Among 10 crystals that contain aluminium, which one reaches a minimum direct gap of 2.47 eV within 0.10 eV? PBEsol calculations in VASP 6.6.1 test one candidate at a time. The formation energy of each candidate is known from earlier calculations and is listed below.

```
candidate,formation energy (eV/atom)
YSc2AlN4 (C2),-1.7146
Al3GaIn2N6 (P3m1),-0.7778
YScAl2O6 (P4/mmm),-3.1623
LuAl2GaO6 (Cm),-2.8749
La2ScAlO6 (R3),-3.2883
Al4SbAsP2 (P-42m),-0.3721
Al3P2N (I-4m2),-0.6616
Mg2AlTlBr8 (Cmmm),-1.2466
YAlO3 (R-3),-3.2969
Lu4ScAl2GaO12 (R3),-3.2909
```

Among crystals that contain aluminium, a higher formation energy has mostly gone with a smaller minimum direct gap in earlier results, and the search uses this as a guide. The first candidate is Al4SbAsP2, with a minimum direct gap of 0.45 eV. The value is too low. With a lower formation energy of -1.7146 eV/atom, YSc2AlN4 is next and gives 0.26 eV. This goes against the rule of thumb: the value for YSc2AlN4 lies further from the target. Other factors besides the formation energy play a part. Since the value lies below the target, YAlO3 is chosen next for its lower formation energy of -3.2969 eV/atom. It yields 4.79 eV. Since the value lies above the target, YScAl2O6 is chosen next for its higher formation energy of -3.1623 eV/atom. It yields 2.51 eV. With 2.51 eV, YScAl2O6 meets the target of 2.47 eV after four runs.